**A search among crystals that contain copper for a wanted volume per atom**

Among 13 crystals that contain copper, which one has a volume per atom of 14.268 Å³, within 0.500 Å³? To answer this, we calculate the volume per atom with r2SCAN in GPAW, one candidate after another. The table gives the mean atomic mass of each candidate. These values are known in advance.

```
candidate	mean atomic mass (u)
CuRuSi2 (P4/mmm)	55.20
CuSe (P6_3/mmc)	71.26
ZnCu2PbSe4 (I-42m)	89.44
Ti2Cr2CuAgS8 (Imm2)	44.83
CuAu2Sn3 (P-6m2)	135.60
Al5NiCu (Cm)	36.74
CdCu2SnTeSe3 (Ama2)	90.34
InCu2 (P-3m1)	80.64
Ga2Cu (antifluorite)	67.66
NaLiTiCu2Se4 (P-42m)	57.86
CdCu2SnTe4 (I-42m)	108.58
CuMo (R-3m)	79.75
Al2CuAsSe2 (I-4m2)	58.40
```

Earlier results suggest a rule that holds for crystals that contain copper. Where the mean atomic mass is higher, the volume per atom is mostly larger as well. We follow this rule in choosing candidates. The starting candidate is CuSe. The value obtained is 20.032 Å³. This is too high. The next candidate should have a lower mean atomic mass. We take Ti2Cr2CuAgS8, with a mean atomic mass of 44.83 u. It gives 18.407 Å³. The value is too high. A lower mean atomic mass is called for, so Al5NiCu comes next (36.74 u). The result is 14.334 Å³. This crystal meets the requirement, and the search ends.